Our aim is a crystal with a density of 3.436 g/cm³, within 0.200 g/cm³, among 8 crystals that contain lanthanum. We calculate candidates one after the other with PBEsol in Quantum ESPRESSO.

The table below lists the mean atomic mass of each candidate, which is already known.

| candidate | structure | mean atomic mass (u) |
|---|---|---|
| SrLa2TiO6 | R32 | 51 |
| LaCuO3 | cubic perovskite | 50 |
| LiLa | P4/mmm | 73 |
| LaFe4Sb12 | Im-3 | 107 |
| CaLaBi | I4/mmm | 129 |
| LaAl6 | P4/nbm | 43 |
| LaAgF4 | R-3m | 54 |
| LaRu3Si2 | P6/mmm | 83 |

Among crystals that contain lanthanum, a higher mean atomic mass mostly goes with a higher density, according to earlier results. The search uses this to pick candidates.

First we calculate LaAgF4 and obtain 5.572 g/cm³. To bring the value down, we take LaAl6, a crystal with a lower mean atomic mass of 43 u. The result is 3.538 g/cm³. This crystal meets the criterion, and the search closes.